We search for the share of Zn replaced by Cd that brings the mean nearest-neighbour distance of Mg3Zn2O5 (R-3m) to 2.153 Å within 0.004 Å, using PBE in GPAW. Runs are available at 0, 25, 50, 75 and 100 % and at no other setting.

We start at 0 % and obtain 2.131 Å. With the first run at an end setting already too low, the search continues in the one direction left open. It tries 50 % and obtains 2.146 Å. The linear estimate from the last two runs points to about 73 %, so we run at 75 %, the closest available setting. It yields 2.164 Å. The search ends without a suitable setting. The target of 2.153 Å lies between the results for 50 % and 75 %, which are neighbours, but neither falls within the tolerance. The closest is 50 %, with 2.146 Å, and a straight line between the two results reaches the target at about 60 %.